We want to find the biaxial strain in the (0001) plane at which CdSe (wurtzite) has a density of 5.62 g/cm³, give or take 0.01 g/cm³. The runs use PBEsol in GPAW 26.7.0. You can choose from -1.6, -0.8, 0, +0.8 and +1.6 %. Other settings cannot be run.

Our first setting is 0 %, which gives 5.67 g/cm³. Running +0.8 % next gives 5.62 g/cm³. This setting was chosen because the value was too high and stretching a crystal usually lowers its density. This meets the target within the tolerance. The search took two runs in total.